## Search among crystals that contain lithium for a given bulk modulus

Which of 11 crystals that contain lithium has a bulk modulus of 42.99 GPa, within 2.00 GPa? The bulk modulus is calculated with PET-OMAD-S in UPET 0.3.1, one candidate at a time. Earlier calculations give the following volume per atom for the candidates.

| candidate | volume per atom (Å³) |
|---|---|
| CsLi3S2 (P-3m1) | 31.20 |
| Li2TaVSe6 (R3) | 20.31 |
| Na7LiS4 (P-43m) | 22.05 |
| Li3V3SeS5 (Cm) | 14.57 |
| Na3Li4AgS4 (P-43m) | 18.75 |
| Li4Al4Si3Ge (P-43m) | 17.21 |
| Li4Al3GaC4 (P-43m) | 9.85 |
| LiHfGa (P-6m2) | 16.44 |
| LiIn2BiSeS (Imm2) | 28.13 |
| LiInGe (half-Heusler) | 20.75 |
| LiZnCu2 (Heusler) | 12.06 |

The choice is guided by earlier results for crystals that contain lithium: where the volume per atom is larger, the bulk modulus is mostly lower. LiZnCu2 is run first and yields 92.38 GPa. Too high. Next comes Li2TaVSe6, with a larger volume per atom of 20.31 Å³, giving 43.85 GPa. This is the crystal that was sought, and the search ends.